Which biaxial strain in the (0001) plane gives AlGa3O6 (R3) a strain normal to the plane of −1.302 %, within 0.100 %, is the question here, and calculations with PBE in the unnamed code settle it. Runs are available at -2, -1, +1 and +2 % and at no other settings.

Starting at −2 %, we find 1.331 %. The search now has a value that is too high. Because a crystal that is stretched in a plane usually gets thinner across it, it turns to +1 %, and this run produces −0.633 %.

From the last two runs, a linear estimate gives about +2.0 %. The nearest setting we can use is +2 %, which yields −1.245 %. This meets the target of −1.302 % within the tolerance, so no further runs are needed.